The question is which of 11 crystals of space group P-3m1 has a Young's modulus of 175.2 GPa, within 10.0 GPa. The Young's modulus is calculated for one candidate at a time with MACE-MPA-0 in MACE.

Each candidate's volume per atom, known from earlier calculations, appears in the following table.

```
candidate,volume per atom (Å³)
GaIn2Sb3,27.02
ScInN2,12.28
Sn3Se2S,26.82
Al2GaInO6,10.53
KBa2Ta3O9,13.80
ZrTa2B3,12.90
GdScO3,12.82
SrSi2Ge2,22.89
Lu2SeO2,16.21
HfNb2O6,10.76
ZrNb2CN2,11.59
```

Guiding the choice is a trend seen in earlier results for crystals of space group P-3m1, where a larger volume per atom mostly goes with a lower Young's modulus.

A first calculation, for Sn3Se2S, yields a Young's modulus of 52.2 GPa. This is too low, so a crystal with a smaller volume per atom is next: SrSi2Ge2, with 22.89 Å³. It gives 38.4 GPa. With SrSi2Ge2, the result moves away from the target, so the volume per atom cannot be all that matters. The search proceeds. Since the result is below the target, the next candidate has a smaller volume per atom. The choice is KBa2Ta3O9 (13.80 Å³), which gives 216.8 GPa. Drawing a straight line through the two latest results gives a volume per atom of about 15.92 Å³. Among the remaining crystals, Lu2SeO2 (16.21 Å³) is nearest, with a result of 168.4 GPa. This crystal is the one the search was looking for, found after four runs.